At what share of Sn replaced by C does Si2Sn (Cm) attain a mean nearest-neighbour distance of 2.23 Å, to within 0.03 Å? Calculations with PBEsol in VASP are used to answer this. Within this study, a crystal can be evaluated at 0, 25, 50, 75 and 100 % only.

At 75 %, the initial calculation yields 1.94 Å. The value is too low. Since one run alone does not indicate the direction, a further calculation is performed at 50 %. It yields 2.03 Å. The last step brought the value closer but fell short, so the setting is advanced to 25 %. The result is 2.22 Å. The result lies within the tolerance, so the search is concluded.